Which of 12 crystals that contain aluminium has a formation energy of -0.4800 eV/atom, within 0.0300 eV/atom? We calculate the formation energy for one candidate at a time, with PET-OMat-S in UPET.

Here is the mean nearest-neighbour distance of each candidate, as known from earlier calculations.

| candidate | structure | mean nearest-neighbour distance (Å) |
|---|---|---|
| Al5Ga2N7 | R3m | 1.91 |
| Al2GaIn | Pm | 2.85 |
| Al3Mo3Si2Ge | C2 | 2.59 |
| AlIn7Sb2As6 | Pm | 2.65 |
| Al2RhRu | P4/mmm | 2.60 |
| Mn2AlAu | P4/mmm | 2.68 |
| Al2NiCu | Cm | 2.50 |
| Al3Ga3AsP5 | P1 | 2.39 |
| Al6Ag2AsP3Te4 | Fmm2 | 2.52 |
| Al4AsN3 | Amm2 | 1.99 |
| Al3Cu | C2/m | 2.67 |
| ZrAlC2 | P4/mmm | 2.23 |

We draw on earlier results for crystals that contain aluminium. In these, a larger mean nearest-neighbour distance mostly means a higher formation energy. That steers the choice. We start with AlIn7Sb2As6. The result is -0.2039 eV/atom. This is too high. So we pick a crystal with a smaller mean nearest-neighbour distance: Al2NiCu, with 2.50 Å. It gives -0.3910 eV/atom. Fit a straight line to the last two results. The target sits at a mean nearest-neighbour distance of about 2.43 Å. Al3Ga3AsP5, with 2.39 Å, is the best match left and yields -0.5010 eV/atom. This is within the tolerance of the target, and the search stops after three runs.